## Selection from crystals of space group C2/m on the basis of shear modulus

For a set of 14 crystals of space group C2/m, a candidate with a shear modulus of 106.41 GPa, within 5.00 GPa, was sought. The calculations were performed with UPET and PET-MAD-S 1.6, one candidate at a time. The mean nearest-neighbour distance of each candidate, as known from earlier calculations, is listed in the following table.

| candidate | mean nearest-neighbour distance (Å) |
|---|---|
| HfTiN2 | 2.1563 |
| CuAu3Sn4 | 2.7302 |
| Na6ZnCd2 | 2.9920 |
| Hf4Ta3C7 | 2.2565 |
| Al4Cu3 | 2.5917 |
| Pb6Te2SeS3 | 3.0357 |
| TaW6 | 2.7480 |
| Y6ScInN8 | 2.3879 |
| Zr8SiCN6 | 2.3030 |
| Nb2Mo3 | 2.7557 |
| Nb3Mo4 | 2.7529 |
| MgZn2C3N6 | 1.4620 |
| WSi2GeO8 | 1.8177 |
| TiNbAl6 | 2.7042 |

Earlier results for crystals of space group C2/m show that those with a larger mean nearest-neighbour distance mostly have a lower shear modulus. This trend was used to guide the choice of candidates.

1. The search was started with Nb3Mo4, giving 63.96 GPa.
2. Since the value fell short of the target, Y6ScInN8, with a smaller mean nearest-neighbour distance of 2.3879 Å, was calculated next, yielding 109.71 GPa.

With this value, the crystal sought was found, and no further candidates were examined.